**The mean nearest-neighbour distance of BaSrZr2O6 (Pmm2) as a function of the strain along [001] under uniaxial stress**

This part of the report searches for the strain along [001] under uniaxial stress that gives BaSrZr2O6 (Pmm2) a mean nearest-neighbour distance of 2.216 Å, within 0.002 Å, based on calculations with PBEsol in the unnamed plane-wave code. Only the settings -3, -1.5, 0, +1.5 and +3 % were available for the runs.

A first run was made at 0 % and gave 2.206 Å. Because the value is too low and the direction is not yet known, the next run was made at -1.5 %, and it gives 2.213 Å. Because the last step was in the right direction but too small, -3 % was tried next, further along, and it gives 2.222 Å. Neither -3 % nor -1.5 % meets the tolerance, although the target of 2.216 Å lies between their results and the two settings are neighbours. The closest result is 2.213 Å, from -1.5 %. Drawing a straight line between both results gives about -2.0 % for the target.